The task is to find which of 13 crystals of space group P6_322 has a mean nearest-neighbour distance of 2.305 Å, to within 0.040 Å. We work through the candidates one by one. The calculations use MACE-MPA-0 in MACE. Below is the known mean atomic mass for each candidate.

```
candidate  mean atomic mass (u)
RuO3                       37.3
SiO2                       20.0
Mg2NiTe3                   81.7
Fe3N                       45.4
Zr3C                       71.4
Cu5W                       83.6
TaAl5                      52.6
GeO2                       34.9
Ni3N                       47.5
Mg3N                       21.7
Al5Mo                      38.5
Co3N                       47.7
MgNi2Te3                   87.4
```

Among crystals of space group P6_322, a higher mean atomic mass mostly goes with a larger mean nearest-neighbour distance. This is known from earlier results. It guided my choice.

Our first candidate is Fe3N, with a calculated mean nearest-neighbour distance of 1.909 Å. The value is too low, so the next crystal needs a higher mean atomic mass. We try Zr3C (71.4 u) and get 2.298 Å. This is within the tolerance of the target. So this is the crystal we were looking for.